Calculations with PBEsol in VASP were used to find the pressure that brings the minimum optical phonon frequency of Mg2GeO4 (spinel) to 204.35 cm⁻¹ within 0.40 cm⁻¹. The computed settings are restricted to 0, 3, 6 and 9 GPa.

The first run, at 6 GPa, gives 210.29 cm⁻¹. The value is too high. To determine the direction of change, a second run at 3 GPa was made, which gives 207.82 cm⁻¹. A linear estimate based on the last two runs gives about −1.2 GPa. Of the available settings, 0 GPa is closest. It yields 204.22 cm⁻¹. This meets the target within the tolerance, so the search terminates.

The complete set of runs, in the order performed, is given in the following table.

| pressure (GPa) | min. optical phonon at Γ (cm⁻¹) |
|---|---|
| 6 | 210.29 |
| 3 | 207.82 |
| 0 | 204.22 |